This search targets a density of 5.43 g/cm³ (within 0.01 g/cm³) for Co2NiRu2Si10 (R3m), varying the biaxial strain in the (0001) plane. All runs use PBEsol in VASP 6.6.1. Runs can be performed at 0, +1, +2 and +3 %, but not at any intermediate setting.

At +3 %, the first result is 5.26 g/cm³. The result so far is too low. Since stretching a crystal usually lowers its density, we move to +2 %, which gives 5.31 g/cm³. A straight line through the last two runs reaches the target at about -0.4 %. The nearest available setting, 0 %, gives 5.42 g/cm³. The result falls within the tolerance, and no further runs are needed.